Among 13 crystals that contain titanium, we look for a shear modulus of 99.13 GPa. Anything within 3.00 GPa will do. The shear modulus comes from PBE calculations in SIESTA 5.4.2, done for one candidate after another. From earlier calculations, we have the following values of formation energy.

| candidate | structure | formation energy (eV/atom) |
|---|---|---|
| TiAlRu2 | Heusler | -0.770 |
| TiMoN | P2_1/c | -0.961 |
| SrTi2SnO6 | Fm-3m | -2.798 |
| Ti3Ag | Cu3Au type | 0.094 |
| Ti4P2IBr | P-6m2 | -0.785 |
| TiCo2Hg | Heusler | -0.125 |
| TiAl6W | P4/mmm | -0.280 |
| TiH2 | I4/mmm | -0.570 |
| TiSi | Cmmm | -0.535 |
| Ti4TeSe3 | P-6m2 | -0.967 |
| TiZn | CsCl type | -0.195 |
| TiRu | CsCl type | -0.765 |
| TiSnSe4 | Imma | -0.724 |

We can use a trend seen in crystals that contain titanium. Those with a higher formation energy mostly have a lower shear modulus.

The first candidate is Ti4TeSe3. Its shear modulus comes out at 67.44 GPa.

To bring the value up, the next candidate has a lower formation energy: SrTi2SnO6 (-2.798 eV/atom). The result is 101.18 GPa.

This crystal meets the target, 99.13 GPa, and we stop after two runs.